## Search among films with (11-20) faces for a target ionisation energy

The ionisation energy of 12 films with (11-20) faces is calculated one candidate at a time, with PBE+D3(BJ) in VASP, until one reaches 7.04 eV within 0.08 eV. Structures were relaxed beforehand with PBEsol.

Values of the band gap, taken from earlier calculations, are listed for all candidates.

```
candidate,crystal structure,film,band gap (eV)
BaSrPI(11-20),R3m,6.9 Å,0.7
CuCl(11-20),wurtzite,9.3 Å,1.3
Li2SnN2(11-20),P-3m1,9.8 Å,0.8
GaInSbAs(11-20),R3m,8.6 Å,0.9
NaBiS2(11-20),R-3m,4.0 Å,2.3
Mg2BrCl3(11-20),P-6m2,4.3 Å,3.7
Ga2InSb2As(11-20),P3m1,8.6 Å,0.7
CdZnS2(11-20),P3m1,3.9 Å,2.7
GaP(11-20),wurtzite,9.6 Å,1.6
GaCuTeS(11-20),R3m,6.0 Å,0.3
LaAgO2(11-20),R-3m,3.8 Å,2.8
Mg2Zn3S5(11-20),R3m,7.7 Å,2.9
```

For films with (11-20) faces, earlier results link a larger band gap to a higher ionisation energy in most cases. The choice follows this rule.

The first candidate is Li2SnN2(11-20), with an ionisation energy of 4.33 eV. The value falls short of the target, so the next candidate has a larger band gap. Mg2BrCl3(11-20), at 3.7 eV, gives 7.03 eV. The target of 7.04 eV is met by Mg2BrCl3(11-20), at 7.03 eV, after two runs.